For HfNi2Si2 (I4/mmm), the aim is a mean nearest-neighbour distance of 2.3700 Å, within 0.0009 Å. The biaxial strain in the (001) plane is varied, and each setting is calculated with PBEsol in VASP 6.6.1. The accessible settings are limited to -1, 0, +1 and +2 %.

The search begins at 0 %, which yields 2.3650 Å. Because stretching a crystal usually moves its atoms apart, the search can respond to a value that is too low in a definite way. It continues with +1 %. That run gives 2.3706 Å. This result is within the tolerance. No further run is needed.